The target is a band gap of 0.626 eV for AlGa5In2N8 (P3m1), within 0.006 eV. To find the biaxial strain in the (0001) plane that gives it, runs with PBE in Quantum ESPRESSO were made. Calculations can only be run at -1.6, -0.8, 0, +0.8 and +1.6 %.

Starting at 0 %, the calculation yields 0.586 eV. With the value below the target and only one run so far, a second run at +0.8 % is needed. It yields 0.612 eV. According to a straight line through the last two runs, about +1.23 % should meet the target. The run at +1.6 %, the closest setting, gives 0.628 eV. This lies within the tolerance, and the search ends here.